Goal: the pressure at which the mean nearest-neighbour distance of HfTaGeO6 (Imm2) reaches 2.0694 Å, within 0.0020 Å. Calculations use PBEsol in VASP 6.6.1. The choice is limited to 0, 5, 10 and 15 GPa. Runs at other settings are not possible.

Run 1, at 0 GPa: 2.1034 Å. Current value: too high. Since pressure usually brings the atoms closer together, the search moves toward 10 GPa. The run at 10 GPa gives 2.0802 Å.

By a straight line through the last two results, the target lies near 14.7 GPa. 15 GPa is the closest setting available. It yields 2.0695 Å. Target met: 15 GPa gives 2.0695 Å. Runs made: three runs.